## Biaxial strain in the (001) plane as a control on the density of AlIn5N6 (P-4m2)

This section traces a search for the biaxial strain in the (001) plane at which the density of AlIn5N6 (P-4m2) equals 6.46 g/cm³, within 0.01 g/cm³, based on PET-OMAD-S calculations performed in UPET 0.3.1. Calculations are available only at the following settings: 0, +0.75, +1.5 and +2.25 %.

Starting at 0 %, the result is 6.51 g/cm³.

The current value is too high, and the physics offers a clear guide here: stretching a crystal usually lowers its density. Following this, the search turns to +0.75 %, where the value is 6.48 g/cm³.

A straight line through the last two runs reaches the target at about +1.25 %. The nearest available setting is +1.5 %, which gives 6.45 g/cm³.

The value falls within the tolerance, and the search stops here, having used three runs.